## Matching a target mean nearest-neighbour distance among crystals that contain copper

Among 12 crystals that contain copper, we look for one with a mean nearest-neighbour distance of 2.6142 Å, within 0.0100 Å, calculating each candidate separately with AM05 in VASP. The known values of the mean atomic mass for all candidates are as follows.

| candidate | mean atomic mass (u) |
|---|---|
| In4Cu7Pd (P-3m1) | 84.21 |
| La2CuO4 (I4/mmm) | 57.91 |
| Ni3CuBi2 (P-6m2) | 109.60 |
| VCu3Se2S2 (Cmm2) | 57.96 |
| Al2Cu (I4/mcm) | 39.17 |
| Na2LiCuS2 (P-6m2) | 30.10 |
| Cu3Au (P-6m2) | 96.90 |
| AlCu2W (P4/mmm) | 84.48 |
| Cu5AgSn6 (P-3m1) | 94.82 |
| Li2LaYCu4P4 (P-3m1) | 51.65 |
| Ti3Co4Cu (R-3m) | 55.36 |
| CuPt3 (Pmmm) | 162.20 |

Earlier results indicate that, for crystals that contain copper, the mean nearest-neighbour distance is mostly larger where the mean atomic mass is higher. The choice of candidates follows this pattern.

1. The first candidate is Ti3Co4Cu, and its mean nearest-neighbour distance comes out as 2.4314 Å.
2. To bring the value up, the search moves to a higher mean atomic mass. With 96.90 u, Cu3Au is chosen, and it gives 2.5503 Å.
3. A linear estimate based on the last two results points to a mean atomic mass of about 119.22 u, and Ni3CuBi2, the nearest remaining candidate at 109.60 u, yields 2.6195 Å.

This crystal meets the target within the tolerance, which ends the search after three runs.